The question here is which of the 10 crystals of space group Pm comes to an electronic permittivity of 3.6, to within 0.1. Calculations are done one candidate at a time, with PBEsol in Quantum ESPRESSO.

For each candidate, the minimum direct gap is already known from earlier calculations and is given here.

```
candidate   minimum direct gap (eV)
CsRbGe2Cl6                      3.6
Al3InN4                         2.1
Hf5GeN8                         1.3
Zn3CdSeS3                       1.5
Al2GaBN4                        3.7
CsRbGe2Br6                      3.1
TaSbO5                          2.0
Mg2ZnCdSe4                      1.3
B4PN3                           1.5
ScAlB2N4                        2.4
```

The choice was guided by earlier results for crystals of space group Pm: where the minimum direct gap is larger, the electronic permittivity is mostly lower. The first candidate is Al3InN4, with an electronic permittivity of 5.3. As the result exceeds the target, the next candidate has a larger minimum direct gap. CsRbGe2Cl6 (3.6 eV) yields 3.1. Taking the last two results as points on a straight line places the target at a minimum direct gap near 3.3 eV. With 3.1 eV, CsRbGe2Br6 is the nearest remaining candidate. It gives 3.6. The result lies within the tolerance, which makes this the crystal being looked for.